The search concerned CdS (wurtzite): at which share of Cd replaced by Zn would its mean nearest-neighbour distance be 2.432 Å, within 0.020 Å? It was carried out with SevenNet-0 in SevenNet. No settings other than 0, 16.7, 66.7, 83.3 and 100 % could be used for the runs.

The search began at 0 %, where the value came out at 2.573 Å.

The first run used the extreme setting at one end of the available range, and its value was already too high. Only settings on one side of it could therefore bring the value down, and the next run used 16.7 %, which gave 2.486 Å.

The change had been in the right direction but too small. A run further on, at 83.3 %, gave 2.373 Å.

A straight line through the two most recent runs met the target at roughly 49 %. Since 66.7 % was the nearest available setting, it was taken next. It gave 2.397 Å.

Although the target of 2.432 Å lay between the results of the adjacent settings 16.7 % and 66.7 %, neither result fell within the tolerance. 66.7 % came closest, giving 2.397 Å. Interpolating linearly between the two results, the target would have been reached at about 47 %.

The runs described above are listed in the table below in the order in which they were carried out.

```
share replaced (%)  mean nearest-neighbour distance (Å)
0                                                 2.573
16.7                                              2.486
83.3                                              2.373
66.7                                              2.397
```